The volume per atom of MoC (WC type) as a function of pressure

Calculations with PBE in CP2K were used to determine the pressure for which MoC (WC type) reaches a volume per atom of 10.317 Å³, within 0.010 Å³. Calculations are available only at 0, 2.5, 5 and 10 GPa, so the answer is limited to these settings.

The first run, at 0 GPa, gives 10.388 Å³. The value so far is too high, and since pressure lowers the volume per atom, the next run moved to 2.5 GPa, which gave 10.316 Å³.

That is close enough to the target, 10.317 Å³, and the search stops here after two runs. By interpolation between the runs, 10.317 Å³ itself corresponds to about 2.47 GPa.